The question is which of 13 crystals that contain aluminium reaches a formation energy of −0.777 eV/atom, within 0.070 eV/atom. We answer it by calculating one candidate after the other with r2SCAN in the unnamed code.

We start from values of mean nearest-neighbour distance that were already calculated for every candidate:

| candidate | structure | mean nearest-neighbour distance (Å) |
|---|---|---|
| Al5Cu | Pmmm | 2.714 |
| ScAlN2 | I-42d | 1.958 |
| Mg2AlInP2O10 | P2_1 | 1.660 |
| ScAlN2 | R-3m | 2.114 |
| TiTaNbAl5 | P4/mmm | 2.790 |
| YAl3N4 | Pm-3m | 2.180 |
| TaAlCoRu | P4mm | 2.596 |
| AlAgTe2 | P3m1 | 2.762 |
| Y2AlRe2Sb | Amm2 | 2.731 |
| Al2CuAgTe4 | I-42m | 2.618 |
| LiAlGa | P6_3/mmc | 2.663 |
| YAlCO | P6_3mc | 1.998 |
| AlGa2InSb4 | P3m1 | 2.685 |

We let earlier results for crystals that contain aluminium guide the choice. In those, a larger mean nearest-neighbour distance mostly came with a higher formation energy. Our first candidate, YAlCO, has a formation energy of −1.882 eV/atom. The result is below the target. We therefore try TaAlCoRu, with a larger mean nearest-neighbour distance of 2.596 Å, and obtain −0.482 eV/atom. Since we are above the target, we choose a crystal with a smaller mean nearest-neighbour distance. YAl3N4, at 2.180 Å, gives −1.086 eV/atom. After three runs, the search ends without a match. Taken together, the results so far and the rule that guided the search place the wanted crystal at a mean nearest-neighbour distance between 2.180 Å and 2.596 Å, yet none of the untried candidates falls in that range. The closest result was that of TaAlCoRu, at −0.482 eV/atom.